The density of WMo3 (P2/m) as a function of strain along [001] under uniaxial stress, with a search for a target value

Here I determine, with PET-OMat-S calculations in UPET, the strain along [001] under uniaxial stress at which WMo3 (P2/m) has a density of 12.285 g/cm³ within 0.006 g/cm³. Only the settings -0.75, 0, +0.75 and +1.5 % can be calculated here.

I start at 0 %, which gives 12.325 g/cm³. The value so far is too high. Since stretching a crystal usually lowers its density, I moved to +1.5 %, which gave 12.248 g/cm³. From a straight line through the last two points, the target should lie at about +0.78 %. The closest setting I can use is +0.75 %, and it gives 12.286 g/cm³. This is within the tolerance, so I stopped after three runs.